# Maximum zone-centre phonon frequency without LO shift among crystals of three elements

Among 15 crystals of three elements, the one sought has a maximum zone-centre phonon frequency without LO shift of 134 cm⁻¹, allowing 20 cm⁻¹. Its maximum zone-centre phonon frequency without LO shift is obtained candidate by candidate with PBEsol in VASP 6.6.1.

Each candidate's mean nearest-neighbour distance, taken from earlier calculations, is shown in the following table.

| candidate | structure | mean nearest-neighbour distance (Å) |
|---|---|---|
| Zr2RuSi | P6_3/mmc | 2.71 |
| CdSnTe2 | P4/mmm | 3.07 |
| Sr2MoO4 | I4/mmm | 2.12 |
| Ge3SeS2 | P-3m1 | 2.70 |
| LaGaO3 | R-3c | 2.06 |
| GaCuSe2 | R-3m | 2.32 |
| Ti3AuC | Pm-3m | 2.24 |
| HfSiO4 | P4/nbm | 1.76 |
| LiYO2 | I4_1/amd | 2.22 |
| NiRuSi | half-Heusler | 2.36 |
| Nb2AsP | Imm2 | 2.54 |
| ZnCdTe2 | R3m | 2.68 |
| TiAlAu | half-Heusler | 2.61 |
| GdPtBi | half-Heusler | 2.89 |
| Y2CdSe4 | P3m1 | 2.65 |

In earlier results for crystals of three elements, crystals whose mean nearest-neighbour distance is larger mostly had a lower maximum zone-centre phonon frequency without LO shift. The search follows this rule within the family.

The first candidate is CdSnTe2, with a maximum zone-centre phonon frequency without LO shift of 106 cm⁻¹. The value is below the target. A candidate with a smaller mean nearest-neighbour distance, GdPtBi at 2.89 Å, gives 131 cm⁻¹. The answer is GdPtBi, whose result of 131 cm⁻¹ meets the target after two runs.